**Adjusting the strain along [100] under uniaxial stress to set the mean nearest-neighbour distance of AlInP2 (P-4m2)**

Calculations at the r2SCAN level in GPAW were used to locate the strain along [100] under uniaxial stress at which AlInP2 (P-4m2) attains a mean nearest-neighbour distance of 2.414 Å, to within 0.001 Å. Runs can be carried out only at -3.6, -2.4, -1.2 and 0 %, with no intermediate settings.

The first run, at 0 %, gives 2.427 Å.

So far the value is too high. It is known that stretching a crystal usually moves its atoms apart, and the search therefore continues with -2.4 %, for which we obtain 2.414 Å. The run at -2.4 % gives 2.414 Å and thus meets the target, which completes the search after two runs.